At which biaxial strain in the (001) plane does the minimum direct gap of Ga2TeSe (Ima2) reach 0.727 eV, within 0.010 eV? Calculations with G0W0@HSE06 in VASP are used to answer this. The structures used here are those obtained from a preceding relaxation with HSE06. Calculations are available at -1.5, 0, +1.5 and +3 % and at no other settings.

A first calculation is made at +3 % and returns 0.844 eV. The first run was placed at one end of the range of settings, and its result came out too high. Only settings on one side are left to try, so the search moves to +1.5 %, which gives 0.722 eV. This lies within the tolerance of the target, and the search ends after two runs. If the runs are interpolated, the setting for exactly 0.727 eV comes out at about +1.56 %.